Using UPET 0.3.1 with PET-MAD-S 1.6, candidates among 10 crystals that contain zinc are calculated one by one until one has a maximum zone-centre phonon frequency without LO shift of 171 cm⁻¹, within 6 cm⁻¹.

Known mean atomic masses of the candidates:

```
candidate,structure,mean atomic mass (u)
ZnPb3Te3Se,R3m,143.6
MgZnSe2,P3m1,61.9
ZnAl4Pd,R-3m,46.6
BaZnPdSb2,P4/nmm,110.5
Zn2BeSeS2,P3m1,47.1
Zn5Te2S3,R3m,67.8
Zn2Cd3HgS6,P3m1,71.7
Zn2AsI,P3m1,83.1
Mg2Zn2Te3Se,Pmm2,80.1
Zn4GaInOs2,R-3m,103.3
```

Among crystals that contain zinc, a higher mean atomic mass mostly goes with a lower maximum zone-centre phonon frequency without LO shift, according to earlier results. The choice follows this. The first calculation, for Mg2Zn2Te3Se, gives 287 cm⁻¹. Since the value is too high, a crystal with a higher mean atomic mass is chosen next. This is BaZnPdSb2, with 110.5 u, and it gives 171 cm⁻¹. That matches. Search done after two runs.